**Finding the volume per atom that gives Te (diamond) a chosen pressure**

We want the volume per atom that brings the pressure of Te (diamond) to 3.0 GPa. A deviation of up to 0.3 GPa is accepted. The runs use revPBE, in VASP. Calculations can be run at 41.992, 43.9, 45.809 and 47.718 Å³, and at no other setting.

Run one, at 45.809 Å³, returns 1.1 GPa. So far the value is too low. Since a smaller volume means a higher pressure, the search moves to 43.9 Å³. The result is 2.4 GPa. We have not gone far enough. The next run is at 41.992 Å³, a step further on. It returns 4.1 GPa. No setting meets the target. The settings 41.992 Å³ and 43.9 Å³ are neighbours, and 3.0 GPa falls between their results. Both miss the tolerance. The nearer is 43.9 Å³, with 2.4 GPa. Linear interpolation puts the target at roughly 43.2 Å³.

Here are all the runs from this section, listed in the order they were made.

```
volume per atom (Å³)  pressure (GPa)
45.809                           1.1
43.9                             2.4
41.992                           4.1
```